Finding the thickness of a film with (110) faces that gives Cs2PtBr6 (Fm-3m) a chosen electron affinity

Suppose we need the electron affinity of Cs2PtBr6 (Fm-3m) to be 4.314 eV, within 0.030 eV. We find the thickness of a film with (110) faces that achieves this by calculating with PBE in SIESTA 5.4.2 at one setting after another. Before these calculations, the structures had been relaxed with another method, r2SCAN. The available settings are 3.9, 7.8, 11.7 and 15.6 Å. Any answer therefore has to be one of these values.

At 15.6 Å, the starting point, the calculation yields 4.966 eV. With the starting setting at one extreme and its result too high, the remaining options all lay in one direction. Following that direction, 7.8 Å was run next and gave 4.667 eV. That was a step the right way, yet too small. The next run is further on, at 3.9 Å, and it yields 4.304 eV. That is close enough to the target of 4.314 eV, and no further runs were needed. In total the search took three runs.